The question is which biaxial strain in the (0001) plane brings the in-plane stress of MgHgSe2 (R3m) to 0.684 GPa, within 0.100 GPa. It is answered with vdW-DF-C09 in SIESTA 5.4.2. The data set covers -1.6, -0.8, +0.8 and +1.6 % and no other settings.

At +1.6 %, the first run gives 1.248 GPa.

So far the result is too high. We know that more stretching needs more tensile stress. This points to +0.8 %, which gives 0.625 GPa.

This is within the tolerance. The search ends here.